Among 10 crystals that contain tantalum, I searched for one with a formation energy of -0.95 eV/atom, to within 0.06 eV/atom, calculating candidates one by one with PBEsol in Quantum ESPRESSO 7.5.

Earlier calculations give the following mean nearest-neighbour distance for the candidates:

\begin{tabular}{lr}
\hline
candidate & mean nearest-neighbour distance (Å) \\
\hline
TiTaCu2 (Pmmm) & 2.668 \\
TaRu3W4 (P4/mmm) & 2.704 \\
TaPtRu2 (Heusler) & 2.684 \\
TaInO4 (Cmcm) & 1.891 \\
TaInS2 (P-6m2) & 2.538 \\
HfTa2Nb2C5 (Cm) & 2.221 \\
TaNb2N3 (Amm2) & 2.208 \\
TaWMo3N5 (P3m1) & 2.162 \\
Hf2Ta2NbC5 (R-3m) & 2.242 \\
TaRe2 (CdI2 type) & 2.701 \\
\hline
\end{tabular}

Earlier results for crystals that contain tantalum show that those with a larger mean nearest-neighbour distance mostly have a higher formation energy. I use this to guide the choice.

My first calculation is for TaInO4. The result is -2.25 eV/atom. To bring the value up I go to a larger mean nearest-neighbour distance: TaInS2 at 2.538 Å gives -0.95 eV/atom. This is the crystal I was looking for.